Using PET-OMAD-S in UPET, I searched for the biaxial strain in the (001) plane that gives TiTaNbCo9 (P4mm) a volume per atom of 11.43 Å³, within 0.01 Å³. I can give results for 0, +0.8, +1.6 and +2.4 % only, since these are the settings at which runs are possible.

The run at 0 % comes first and gives 11.34 Å³. The value so far is too low. Since stretching a crystal usually gives it more volume, I moved to +0.8 %, which gave 11.43 Å³. It meets the target of 11.43 Å³ within the tolerance, so I made no further runs.